# Effect of biaxial strain in the (110) plane on the minimum direct gap of Ca4P2O (I4/mmm)

At which biaxial strain in the (110) plane does the minimum direct gap of Ca4P2O (I4/mmm) reach 3.138 eV, within 0.006 eV? Calculations with GLLB-SC in GPAW 26.7.0 answer this question. All calculations use structures relaxed beforehand with LDA. Calculations can only be run at 0, +0.75, +1.5 and +2.25 %.

A first run at 0 % results in 3.025 eV. A value that is too low, from a first run at an extreme setting, leaves settings on one side only. Next in line was +1.5 %, which gave 3.101 eV. From a linear estimate through the last two runs, the target lies at about +2.23 %. The closest setting, +2.25 %, gives 3.136 eV. This lies within the tolerance, and the search ends here.